# Minimum optical phonon frequency of SiO2 (rutile) as a function of biaxial strain in the (001) plane

Calculations with non-SCC DFTB in DFTB+ locate the biaxial strain in the (001) plane that brings the minimum optical phonon frequency of SiO2 (rutile) to 201.6 cm⁻¹, within 4.0 cm⁻¹. The runs are restricted to -1.5, 0, +1.5 and +3 %.

The search starts at 0 %, with 209.6 cm⁻¹. To learn which way lowers the value, which is too high, a second run at +1.5 % follows, with 224.7 cm⁻¹.

The last step went the wrong way, so -1.5 %, on the other side, is next, giving 191.1 cm⁻¹. The search finds no suitable setting. Results for -1.5 % and 0 %, which are neighbours, bracket 201.6 cm⁻¹ without either falling within the tolerance. Interpolating linearly between them gives about -0.6 %, while the closest actual setting is 0 %, at 209.6 cm⁻¹.